The question here is at which pressure the density of Sr2NbWO6 (P4/m) reaches 7.38 g/cm³, within 0.03 g/cm³. Calculations with PET-OMAD-S in UPET are used to answer it. Within this work, runs are possible at 0, 4, 8 and 12 GPa and at no other settings.

Starting at 0 GPa, the calculation gives 7.14 g/cm³. It is known that pressure raises the density. With the present value too low, the next run therefore uses 8 GPa, which yields 7.43 g/cm³. Between 0 GPa and 8 GPa the target must be reached, so a run is made at 4 GPa, giving 7.29 g/cm³. The search ends without a match. Between 4 GPa and 8 GPa, which are neighbours among the available settings, the result passes the target of 7.38 g/cm³, yet both values stay outside the tolerance. Of the two, 8 GPa comes closest, at 7.43 g/cm³, and linear interpolation places the target near 6.6 GPa.